The question here is which of 14 crystals of space group P4/mmm has a formation energy of -2.431 eV/atom, to within 0.080 eV/atom. I calculated the formation energy of the candidates one after another with MACE-MPA-0+D3(BJ), using MACE.

The volume per atom of every candidate is known from earlier calculations and is given in the following table.

```
candidate  volume per atom (Å³)
Ca2InSbO6                  13.5
NaAgCl2                    21.4
Mg2TaAlO6                  11.3
Sr6GeSnO2                  25.7
BaCaSn2O6                  13.8
NaTaSO2                    15.5
CeHfO4                     12.0
SrCaTi2O6                  11.8
K2CaH2Br2                  27.4
CsPbBr2Cl                  40.1
Ba2YNbO6                   15.5
Na2TaNbO6                  12.6
CaHfAl2O6                   9.8
BaCaTi2O6                  12.2
```

I chose candidates using a trend seen in earlier results for crystals of space group P4/mmm: those with a larger volume per atom mostly also have a higher formation energy.

The search opened with NaAgCl2, which yielded -1.306 eV/atom.

Since the result is above the target, the next candidate was CaHfAl2O6, with a smaller volume per atom of 9.8 Å³. This gave -3.153 eV/atom.

A straight line through the last two results puts the target at a volume per atom of about 14.3 Å³. Of the remaining candidates, BaCaSn2O6 comes closest, at 13.8 Å³, and it gave -2.408 eV/atom.

This crystal is therefore the one I was looking for.